Which of 12 crystals of space group P4/mmm has a formation energy of -2.5864 eV/atom, within 0.1000 eV/atom? The formation energy is calculated with r2SCAN in the unnamed plane-wave code for one candidate at a time.

The mean nearest-neighbour distance of every candidate is known from previous calculations and is collected in the following table.

| candidate | mean nearest-neighbour distance (Å) |
|---|---|
| Zn3GeO4 | 2.10 |
| Ga2Ru | 2.54 |
| Ti4CN3 | 2.11 |
| Mn2Fe4CoPt | 2.51 |
| Sc2InCo | 2.85 |
| K2TaVO6 | 2.08 |
| SrTa2SnO6 | 2.18 |
| NaBiS2 | 2.76 |
| SrSn2PbO6 | 2.20 |
| Y2ScAlO6 | 2.03 |
| LiPb2BiO6 | 2.26 |
| Ba2ScNbO6 | 2.17 |

Since earlier results for crystals of space group P4/mmm mostly pair a larger mean nearest-neighbour distance with a higher formation energy, the candidates are chosen accordingly.

For LiPb2BiO6, the first candidate, the calculated formation energy is -0.9050 eV/atom. The value exceeds the target, so the search moves to a smaller mean nearest-neighbour distance, taking Y2ScAlO6 (2.03 Å). Its result is -3.4134 eV/atom. The last two results, joined by a straight line, point to a mean nearest-neighbour distance of about 2.11 Å. The next candidate is Ti4CN3, whose mean nearest-neighbour distance of 2.11 Å comes closest, and it gives -1.7441 eV/atom. By a linear estimate, a mean nearest-neighbour distance of about 2.07 Å should meet the target. Among the remaining crystals, K2TaVO6 lies nearest with 2.08 Å. Its result is -2.5948 eV/atom. This crystal meets the target, and the search ends after four runs.